## A crystal with the wanted mean nearest-neighbour distance among crystals of space group P-31m

Goal: find a crystal among 15 crystals of space group P-31m with a mean nearest-neighbour distance of 2.174 Å ± 0.040 Å. Each candidate gets its own PBEsol run in Quantum ESPRESSO. The candidates, with their mean atomic mass, which is known already:

| candidate | mean atomic mass (u) |
|---|---|
| Zr10Sn7 | 103 |
| Zr10Pb7 | 139 |
| W2C | 127 |
| GeSb2O6 | 46 |
| Zr10Al7 | 65 |
| SrBi2O6 | 67 |
| Zr10Ge7 | 84 |
| Cr2N | 39 |
| Li2HfF6 | 34 |
| CdSb2O6 | 50 |
| Li2MnF6 | 20 |
| PdAs2O6 | 39 |
| CdSn2Cl6 | 63 |
| Li2ZrF6 | 24 |
| Nb6C5N | 53 |

Among crystals of space group P-31m, a higher mean atomic mass has mostly gone with a larger mean nearest-neighbour distance in earlier results, so the search uses that as a guide. Starting with Li2HfF6, the calculated mean nearest-neighbour distance is 2.008 Å. The result is below the target, so the next candidate should have a higher mean atomic mass. CdSb2O6 has 50 u and comes out at 2.043 Å. The last two results, joined by a straight line, point to a mean atomic mass of about 110 u. Among the candidates left, Zr10Sn7 is nearest, with 103 u, and gives 2.879 Å. The result is above the target, so the next candidate should have a lower mean atomic mass. Nb6C5N has 53 u and comes out at 2.212 Å. So this crystal is the one, and no further candidates need checking.